Goal: find the biaxial strain in the plane normal to [001] at which the energy above the undeformed crystal of ZnGeP2 (chalcopyrite) reaches 17 meV/atom, within 1 meV/atom. Calculated with PBEsol in the unnamed plane-wave code. Settings are limited to -3, -2.25, -1.5 and −0.75 %. Other values cannot be run.

Initial setting −0.75 %. Got 1 meV/atom. So far the value is too low. We know that the energy rises as the crystal is deformed further. That points to −1.5 %, which gives 4 meV/atom. Step helped, but too small. Continued to −2.25 %. Value: 9 meV/atom. Right direction, not far enough. Next: −3 %. It gives 16 meV/atom. That is within the tolerance. We stop here.

Table of runs, in order:

| strain (%) | energy above the undeformed crystal (meV/atom) |
|---|---|
| −0.75 | 1 |
| −1.5 | 4 |
| −2.25 | 9 |
| −3 | 16 |